# Finding the share of Si replaced by Sn at which Si (P6_3/mmc) reaches a target density

The question is at which share of Si replaced by Sn the density of Si (P6_3/mmc) reaches 5.01 g/cm³, within 0.20 g/cm³. This can be answered with calculations using PBE in the unnamed plane-wave code. Only the following settings can be run: 0, 25, 50, 75 and 100 %.

The first run, at 25 %, gives 3.52 g/cm³. This is too low. One run does not show which direction to move in, so the second run is at 50 %, giving 4.36 g/cm³. Drawing a straight line through the last two points puts the target near 69 %. I used 75 %, the closest available setting, and got 4.96 g/cm³. That counts as a match for the target, and the search is finished after three runs.